A search over the share of Bi replaced by Sb for the density of states near the Fermi level of AlNi2Bi (Pmn2_1)

This section determines the share of Bi replaced by Sb for which AlNi2Bi (Pmn2_1) attains a density of states near the Fermi level of 0.413 states/eV per atom, to within 0.007 states/eV per atom, using LDA calculations in GPAW 26.7.0. The calculations are possible at the settings 0, 25, 50, 75 and 100 % and at no others.

At 75 %, the first run gives a value of 0.391 states/eV per atom. The result so far is too low, but with only one point the direction of change is not yet known. A second run at 100 % gives 0.348 states/eV per atom. The direction of the last step was wrong, and so the next setting is taken on the other side. At 50 %, the calculation gives 0.415 states/eV per atom. This result lies close enough to the target, so no further runs are needed.